Our target is a volume per atom of 21.3 Å³ for Al2GaP3 (Cc), within 0.1 Å³, and the setting to vary is the biaxial strain in the (010) plane. Each run is a PBE calculation in VASP 6.6.1. The calculations can only be run at a fixed set of settings, however: 0, +1.2, +2.4 and +3.6 %.

Starting at 0 %, we obtain 20.9 Å³. At this point the value is too low. It is well established that stretching a crystal usually gives it more volume, so +2.4 % is the sensible next step. It gives 21.6 Å³. The linear estimate from the two latest runs is about +1.4 %. Running at +1.2 %, the nearest possible setting, gives 21.2 Å³. That is within the tolerance, so the search stops here.

For reference, all the runs are gathered in the table that follows, in the order they were made.

| strain (%) | volume per atom (Å³) |
|---|---|
| 0 | 20.9 |
| 2.4 | 21.6 |
| 1.2 | 21.2 |